Screening films that contain selenium by ionisation energy

Which of 14 films that contain selenium has an ionisation energy of 5.395 eV, within 0.040 eV? The ionisation energy is calculated for one candidate at a time with PBEsol in Quantum ESPRESSO 7.5. Earlier calculations give the band gap for each candidate. They are listed below.

\begin{tabular}{lrrr}
\hline
candidate & crystal structure & film & band gap (eV) \\
\hline
Pb3SeS2(10-10) & P-3m1 & 11.0 Å & 0.752 \\
Cd3Te2Se(010) & Imm2 & 13.5 Å & 1.062 \\
Mg3Hg2SeS4(11-20) & R3m & 6.2 Å & 1.689 \\
Cd3Hg2Se5(100) & I-4m2 & 6.5 Å & 0.980 \\
Na3AlGeSe(010) & Ima2 & 6.9 Å & 0.584 \\
ZnCd4Se3S2(100) & Imm2 & 6.2 Å & 1.650 \\
Cu2GeSe3(100) & Imm2 & 4.0 Å & 0.523 \\
Zn2SeS(10-10) & P6\_3mc & 13.4 Å & 1.529 \\
ZnSe(110) & zinc blende & 15.9 Å & 1.585 \\
Zr3Se2O4(100) & – & 8 Å, Se at the surface & 1.827 \\
Zn4Te2SeS(11-20) & P3m1 & 10.2 Å & 1.692 \\
MgCd4Te3Se2(100) & I-4m2 & 9.0 Å & 1.382 \\
Cd2Hg2Te3Se(11-20) & P3m1 & 11.3 Å & 0.802 \\
Pb5Te4Se(11-20) & R-3m & 9.0 Å & 0.826 \\
\hline
\end{tabular}

The candidates are films that contain selenium. In earlier results for such crystals, a larger band gap mostly went with a higher ionisation energy. This rule guides the search. The first calculation, for Cu2GeSe3(100), gives 4.755 eV. The result lies below the target. Next is Pb5Te4Se(11-20), with a larger band gap of 0.826 eV. It gives 4.761 eV. Since this falls short of the target, the search moves to a larger band gap. Cd3Te2Se(010) has 1.062 eV and gives 5.329 eV. The value is too low. So the next pick is Zn2SeS(10-10), whose band gap is larger, at 1.529 eV. It gives 5.518 eV. That is too high. The next candidate has a smaller band gap. It is MgCd4Te3Se2(100), at 1.382 eV, and it gives 5.359 eV. This is the crystal sought. The search took five runs.